### Finding the pressure that gives Al2Ru (I4/mmm) a wanted lattice parameter c

The task in this entry is to find the pressure at which the lattice parameter c of Al2Ru (I4/mmm) comes to 8.38 Å, with a tolerance of 0.01 Å. I use PET-OMat-S in UPET 0.3.1. The available settings are limited to 0, 5, 10, 15 and 20 GPa. No other settings can be run.

At 0 GPa the result is 8.46 Å. The value so far is too high. Since pressure usually shortens the lattice parameters, I move to 10 GPa, which gives 8.30 Å. The linear estimate through the last two points is 5.0 GPa. Taking the nearest available setting, 5 GPa, I obtain 8.38 Å. This is within the tolerance, so I stop here.